Question: which of 11 crystals that contain cadmium has an effective electron mass of 0.15 mₑ, within 0.02 mₑ? Effective electron mass was calculated one candidate at a time with rev-vdW-DF2 in VASP. The minimum direct gap of each candidate is known from earlier calculations:

<table>
<tr><th>candidate</th><th>structure</th><th>minimum direct gap (eV)</th></tr>
<tr><td>CdPbCl4</td><td>P2/m</td><td>3.531</td></tr>
<tr><td>Li2MgCdF6</td><td>P4/mmm</td><td>4.884</td></tr>
<tr><td>Cd3H4O5</td><td>P-3m1</td><td>0.855</td></tr>
<tr><td>CdZnS2</td><td>P-3m1</td><td>1.323</td></tr>
<tr><td>CdPTe3</td><td>R-3</td><td>0.501</td></tr>
<tr><td>CdSnO2</td><td>Pm</td><td>1.518</td></tr>
<tr><td>CdPbSeS</td><td>R3m</td><td>1.225</td></tr>
<tr><td>CdSnO2</td><td>P4/nmm</td><td>1.314</td></tr>
<tr><td>CdSnI3Br</td><td>Cm</td><td>2.171</td></tr>
<tr><td>CdGe2I6</td><td>P-3m1</td><td>2.005</td></tr>
<tr><td>CdGeO2</td><td>P4/nmm</td><td>1.724</td></tr>
</table>

For crystals that contain cadmium, previous results show a trend: larger minimum direct gap, mostly larger effective electron mass. The choice of candidates follows it.

First candidate: CdGe2I6, with an effective electron mass of 0.63 mₑ. Above target, so the next candidate has a smaller minimum direct gap: CdPTe3 at 0.501 eV. It gives 0.15 mₑ. This crystal meets the target within the tolerance. Total: two runs.